For Ti2VC3 (Immm), we look for the thickness of a film with (001) faces at which the density of states near the Fermi level comes to 0.45 states/eV per atom, within 0.01 states/eV per atom. Each run is a calculation with PBEsol in GPAW 26.7.0. Calculations are available only at the following settings: 4.5, 9, 13.5 and 18 Å.

Our starting point is 13.5 Å, which gives 0.37 states/eV per atom. Too low, then. One result alone does not show the direction, so the next run is at 18 Å. The result is 0.35 states/eV per atom. Since the last step went the wrong way, we switch to the other side. At 9 Å the result is 0.45 states/eV per atom. The search therefore ends after three runs, since the result is within the tolerance.